The task is to find, among 9 crystals of four elements, a crystal whose formation energy is -0.4985 eV/atom, within 0.1000 eV/atom. Each candidate is calculated in turn with PBE as implemented in VASP 6.6.1.

As a guide, the known values of the mean atomic mass are listed below for each candidate.

| candidate | mean atomic mass (u) |
|---|---|
| VCrRh2B2 (P-62m) | 55.1 |
| SrSc2NbO6 (R32) | 36.6 |
| Sr4NbSbS8 (C2/m) | 58.7 |
| NaLiCu2Te2 (P-3m1) | 68.7 |
| Zr3Fe3Si5Sn (Immm) | 58.4 |
| La3AlGa2O9 (P-3m1) | 48.5 |
| Zr2Ge2SO (P4mm) | 62.6 |
| V4MoAs4C (P3m1) | 61.1 |
| Sc2AlIn2N5 (Imm2) | 41.7 |

For crystals of four elements, earlier results indicate that the formation energy is mostly higher when the mean atomic mass is higher. The search makes use of this. A first calculation for Sc2AlIn2N5 yields -0.7782 eV/atom. This is too low, so a crystal with a higher mean atomic mass comes next: La3AlGa2O9, whose mean atomic mass is 48.5 u. It gives -2.8490 eV/atom. The result for La3AlGa2O9 moved away from the target, against the rule of thumb, so the mean atomic mass is not all that counts. The search continues. Since the result is too low, the next candidate should have a higher mean atomic mass. We choose NaLiCu2Te2, with 68.7 u, and obtain -0.5082 eV/atom. This value agrees with the target of -0.4985 eV/atom within the tolerance, so this crystal is the one looked for.